The task is to locate the biaxial strain in the (001) plane at which HfH2 (I4/mmm) reaches an in-plane stress of 3.2 GPa, with a tolerance of 0.3 GPa. Calculations were done with LDA in VASP. Runs are available only at -1.6, -0.8, +0.8 and +1.6 %.

Run 1 was made at +0.8 % and gave 1.7 GPa. The value so far is too low. Since more stretching needs more tensile stress, the next run moves to +1.6 %, which gives 3.3 GPa. This lies within tolerance of the target of 3.2 GPa, and the search ends after two runs. Between the runs, interpolation puts exactly 3.2 GPa at about +1.550 %.